I looked for the biaxial strain in the (001) plane that brings the minimum optical phonon frequency of Ni3Pt (Cu3Au type) to 152 cm⁻¹, within 1 cm⁻¹, using r2SCAN in the unnamed plane-wave code. For reference, the setup only allows runs at 0, +0.5, +1 and +1.5 %.

Starting at +1 %, the result is 146 cm⁻¹. Too low. With only one point it isn't clear which way to move, so I tried +1.5 % next and got 142 cm⁻¹. Wrong direction. Going to the other side, at 0 %, gives 152 cm⁻¹. Good enough, as it's inside the tolerance, and the search ends there.